### Adjusting the biaxial strain in the (10-10) plane to set the density of Mg2SiO4 (P-3m1)

Calculations at the PET-OMat-S+D3(BJ) level in UPET were used to locate the biaxial strain in the (10-10) plane at which Mg2SiO4 (P-3m1) attains a density of 3.073 g/cm³, to within 0.010 g/cm³. Runs can be carried out only at -3, -1.5, 0, +1.5 and +3 %, with no intermediate settings.

Starting at -3 %, we obtain 3.292 g/cm³. With the current value too high, the choice of the next setting follows from the fact that stretching a crystal usually lowers its density. Accordingly, -1.5 % is calculated next and yields 3.242 g/cm³. According to a linear estimate from the last two runs, the target is reached at about +3.6 %. At +3 %, the closest available setting, we find 3.067 g/cm³. The value is within the tolerance, which ends the search.